# Reaching a target uniaxial stress in Hg2TeSe (P3m1) by adjusting the strain along [11-20] under uniaxial stress

We want to find the strain along [11-20] under uniaxial stress at which Hg2TeSe (P3m1) has a uniaxial stress of 1.04 GPa, give or take 0.10 GPa. To find it, we run Stillinger-Weber calculations in LAMMPS 22 Jul 2025. The available settings are limited to -2.4, -1.2, +1.2 and +2.4 %.

Our first try is at −1.2 %, which gives −0.53 GPa. Our current value is too low, and more stretching needs more tensile stress. The search therefore moves to +1.2 %, which gives 0.57 GPa. A straight line through the last two runs reaches the target at about +2.2 %. The nearest setting available is +2.4 %, which gives 1.06 GPa. This lies within the tolerance around the target of 1.04 GPa, and the search stops after three runs.